We ask at which pressure the lattice parameter c of Na4SrTe2F2 (P4/mmm) reaches 10.888 Å, within 0.100 Å. rev-vdW-DF2 calculations in Quantum ESPRESSO answer this. Calculations are available only at 0, 1, 2 and 4 GPa.

A first run at 0 GPa yields 13.637 Å. The current result is too high. It is known that pressure usually shortens the lattice parameters. The search therefore moves to 2 GPa, which gives 11.589 Å. The change was in the right direction but too small. We go further, to 4 GPa, and obtain 10.823 Å. The target is reached at 4 GPa, with 10.823 Å. In total, we made three runs.